Question: which of 12 lead-doped crystals has a maximum gap near the Fermi level of 1.9 eV, within 0.1 eV? Method: r2SCAN in the unnamed plane-wave code, one candidate per run. For each candidate, the distance to the site's neighbours is known from earlier calculations. The values follow.

```json
[
  {"candidate": "Zn2AlCuTe4", "crystal structure": "I-42m", "defect": "Pb-doped, cell of 40 atoms", "mean distance to neighbours (Å)": 2.9794},
  {"candidate": "ZnGa2O4", "crystal structure": "spinel", "defect": "Pb-doped, cell of 28 atoms", "mean distance to neighbours (Å)": 2.2584},
  {"candidate": "LiNbO3", "crystal structure": "R3c", "defect": "Pb-doped, cell of 40 atoms", "mean distance to neighbours (Å)": 2.1450},
  {"candidate": "AlAgTe2", "crystal structure": "I-42d", "defect": "Pb-doped, cell of 32 atoms", "mean distance to neighbours (Å)": 3.0976},
  {"candidate": "GaInCuAgSe4", "crystal structure": "I-4", "defect": "Pb-doped, cell of 32 atoms", "mean distance to neighbours (Å)": 2.9072},
  {"candidate": "IrSb3", "crystal structure": "Im-3", "defect": "Pb-doped, cell of 32 atoms", "mean distance to neighbours (Å)": 2.8503},
  {"candidate": "In2Si2O7", "crystal structure": "C2/m", "defect": "Pb-doped, cell of 33 atoms", "mean distance to neighbours (Å)": 2.3626},
  {"candidate": "AlAgO2", "crystal structure": "Pna2_1", "defect": "Pb-doped, cell of 32 atoms", "mean distance to neighbours (Å)": 2.1490},
  {"candidate": "GaCdSbS", "crystal structure": "R3m", "defect": "Pb-doped, cell of 28 atoms", "mean distance to neighbours (Å)": 2.8474},
  {"candidate": "SiSn6O8", "crystal structure": "F-43m", "defect": "Pb-doped, cell of 30 atoms", "mean distance to neighbours (Å)": 2.2258},
  {"candidate": "GaInSe2", "crystal structure": "–", "defect": "Pb-doped, sheet, cell of 32 atoms", "mean distance to neighbours (Å)": 2.8740},
  {"candidate": "Lu3GaO6", "crystal structure": "R-3", "defect": "Pb-doped, cell of 40 atoms", "mean distance to neighbours (Å)": 2.2702}
]
```

The choice is guided by earlier results for lead-doped crystals. In these, a larger distance to the site's neighbours mostly comes with a smaller maximum gap near the Fermi level.

The first run is for Pb-doped GaInCuAgSe4. Its maximum gap near the Fermi level is 0.4 eV. This is too low. A crystal with a smaller distance to the site's neighbours is next: Pb-doped ZnGa2O4, with 2.2584 Å. It gives 1.8 eV. The search ends with this crystal, after two runs. Its result is within the tolerance.